## A target formation energy among crystals of space group Cm

Among 11 crystals of space group Cm, we look for one with a formation energy of −1.37 eV/atom, within 0.05 eV/atom. Each candidate is calculated in turn, using PBEsol in VASP 6.6.1. For reference, the table below lists the mean nearest-neighbour distance of every candidate, taken from earlier calculations.

```
candidate    mean nearest-neighbour distance (Å)
Cd7Te3Se3S                                2.7582
ZrHfTi2N4                                 2.1390
Ti2Nb2MoN5                                2.1049
Ni7IrSi8                                  2.2835
Pt4TeSe7                                  2.5280
Mg3CdS4                                   2.4537
Ti4SN4O                                   1.9073
MgZnCd4O6                                 2.0437
Al5InN6                                   1.9059
Zn4Be2Se3S3                               2.2377
Nb3VN5                                    2.0477
```

Earlier results for crystals of space group Cm show that those with a larger mean nearest-neighbour distance mostly have a higher formation energy. This guides the choice of the next candidate.

We calculate Cd7Te3Se3S first and obtain −0.37 eV/atom. The result lies above the target. We therefore move to Zn4Be2Se3S3, with a smaller mean nearest-neighbour distance of 2.2377 Å, and obtain −0.78 eV/atom. To bring the value down, we pick Ti4SN4O, whose mean nearest-neighbour distance of 1.9073 Å is smaller. This yields −1.60 eV/atom. A linear estimate based on the last two results suggests a mean nearest-neighbour distance of about 2.0000 Å. We therefore calculate MgZnCd4O6, whose mean nearest-neighbour distance of 2.0437 Å is the nearest remaining, and find −1.38 eV/atom. So this crystal is the answer, matching −1.37 eV/atom closely enough.